At which pressure does the density of La (bcc) reach 6.4 g/cm³, within 0.1 g/cm³? We answer this with r2SCAN calculations in VASP 6.6.1. Calculations are available only at 0, 1, 2 and 4 GPa.

We begin at 0 GPa and obtain 6.0 g/cm³. The current value is too low, and pressure raises the density. The search therefore moves to 2 GPa, with 6.4 g/cm³. This meets the target of 6.4 g/cm³ within tolerance, ending the search after two runs.